Finding the biaxial strain in the (010) plane that gives NiCu4AgSn2 (Pm) a target mean nearest-neighbour distance

The mean nearest-neighbour distance of NiCu4AgSn2 (Pm) depends on the biaxial strain in the (010) plane, and WC runs in SIESTA are used to find where it reaches 2.602 Å, within 0.001 Å. The set of permitted settings is limited to -1, 0, +1 and +2 %.

At 0 %, the first run yields 2.593 Å.
The result is too low, and because stretching a crystal usually moves its atoms apart, the search moves to +2 %. This run gives 2.602 Å.
With 2.602 Å at +2 %, the target of 2.602 Å is met after two runs.